The question is at which thickness of a film with (111) faces the band gap of SrF2 (fluorite) reaches 8.341 eV, within 0.005 eV. I approached it with HSEsol calculations in VASP 6.6.1. These values refer to structures relaxed beforehand with PBEsol. It should be said that the calculations are restricted to 6.7, 10, 13.3 and 16.6 Å.

At 6.7 Å, the calculation gives 8.237 eV. An extreme setting was used first, and the value it produced is too low. The remaining options are all on one side, so the next run is at 10 Å, with the result 8.304 eV. That moved toward the target without reaching it. Continuing in the same direction to 13.3 Å gave 8.318 eV. Since the previous step helped but did not suffice, 16.6 Å was tried next and gave 8.340 eV. This lies within the tolerance, so the search ends here.